**Finding the pressure at which GaP (zinc blende) reaches a target volume per atom**

Here the pressure is varied until the volume per atom of GaP (zinc blende) comes to 19.2 Å³, allowing 0.1 Å³ either way. Each run is an MS2 calculation in GPAW. Runs can be set up at 0, 2, 4 and 8 GPa, but not at any setting other than these.

A first run at 0 GPa comes out at 20.7 Å³. Here it helps to recall that pressure lowers the volume per atom. The value is currently too high, so the next run uses 2 GPa and gives 20.3 Å³. A straight line through the last two runs reaches the target at about 7.5 GPa. The nearest available setting is 8 GPa, which gives 19.2 Å³. That is within tolerance of the target, so the search stops here.